The question for VRuO4 (P2_1/c) is at which biaxial strain in the (001) plane its density reaches 6.51 g/cm³, within 0.01 g/cm³. We are answering it with PBEsol calculations in VASP 6.6.1. The available settings are -2, -1, 0, +1 and +2 %, and nothing in between can be run.

At 0 %, the starting point, the result is 6.58 g/cm³. So far the result is too high. Since stretching a crystal usually lowers its density, we moved to +2 % next, and that gave 6.44 g/cm³. From the last two points, a straight line hits the target at roughly +1.0 %. The closest setting on offer is +1 %, with a result of 6.51 g/cm³. With that inside the tolerance, we can stop. The search used three runs altogether.